This page records a search among 9 films with (11-20) faces for an ionisation energy of 5.22 eV (tolerance 0.07 eV). Each candidate was calculated individually with HSE06@PBE as implemented in GPAW. The crystal structures used here had previously been relaxed with PBEsol. The following table lists the band gap of each candidate, taken from earlier calculations.

```
candidate	crystal structure	film	band gap (eV)
NaBiSe2(11-20)	R3m	7.4 Å	2.16
AlBP2(11-20)	P3m1	10.5 Å	1.44
ZrSiC2(11-20)	P6_3mc	5.0 Å	0.82
AgHF2(11-20)	R-3m	3.7 Å	4.51
Cd2PI(11-20)	P3m1	10.9 Å	1.75
AlIn3P4(11-20)	P3m1	8.1 Å	2.44
In3AsP2(11-20)	P3m1	6.3 Å	1.09
MgZn3Se2S2(11-20)	P3m1	3.9 Å	4.06
MgZn3S4(11-20)	P3m1	9.6 Å	3.93
```

Earlier results for films with (11-20) faces show that those with a larger band gap mostly have a higher ionisation energy. This tendency guides the choice of the next candidate. The value obtained for AlIn3P4(11-20), the starting candidate, is 5.89 eV. To lower the result, a candidate with a smaller band gap is needed. Cd2PI(11-20), at 1.75 eV, gives 5.44 eV. Linear estimate from the last two points: target at a band gap of about 1.41 eV. Closest remaining candidate: AlBP2(11-20), at 1.44 eV. Result: 5.22 eV. This is the crystal that was looked for, and the search concludes after three runs.